Locating a prescribed ionisation energy within films that contain gallium

Among 9 films that contain gallium, the search looks for an ionisation energy of 7.147 eV, allowing 0.030 eV. Each candidate is calculated separately with PBE0@PBE in GPAW 26.7.0. Structural relaxation was done in advance, with PBE.

The table lists the band gap of every candidate, taken from earlier calculations.

```
candidate	crystal structure	film	band gap (eV)
AlGa2As3(010)	Imm2	18.3 Å	2.27
Ga2AsP(11-20)	R3m	8.0 Å	2.49
Al4GaAs2P3(100)	Imm2	4.0 Å	3.49
GaAlP2(11-20)	P3m1	7.8 Å	3.17
Al2Ga2InAs5(010)	Cm	6.2 Å	1.69
TaGaC2(11-20)	R3m	6.9 Å	2.04
AlGa2P3(100)	Cmc2_1	5.8 Å	2.59
Al3Ga2As2P3(100)	Imm2	7.9 Å	2.63
AlGa5N6(10-10)	P31m	14.4 Å	3.90
```

The search is guided by earlier results for films that contain gallium, in which a larger band gap mostly came with a higher ionisation energy.

Run 1: GaAlP2(11-20), with an ionisation energy of 6.502 eV. Since the value is below the target, the search moves to a larger band gap. AlGa5N6(10-10), at 3.90 eV, yields 7.159 eV. The crystal meets the criterion, so no further candidate is needed. Total: two runs.